# Using the biaxial strain in the (001) plane to bring the band gap of Mg4ZnCdO6 (Pm) to a chosen value

We wanted to find the biaxial strain in the (001) plane at which Mg4ZnCdO6 (Pm) had a band gap of 2.355 eV, give or take 0.006 eV. For that we ran PBEsol in the unnamed code. Only the settings -1, -0.5, 0, +0.5 and +1 % are admissible for the calculations.

The first run, at -1 %, gave 2.471 eV. That first run, at the outermost setting, gave a value that was too high. Nothing lay past it, so we went the other way to 0 %, and the result was 2.420 eV. From the last two runs, a linear estimate gave about +1.27 %. We could not run exactly there, so we took +1 % and got 2.353 eV. That was within the tolerance, so we stopped there.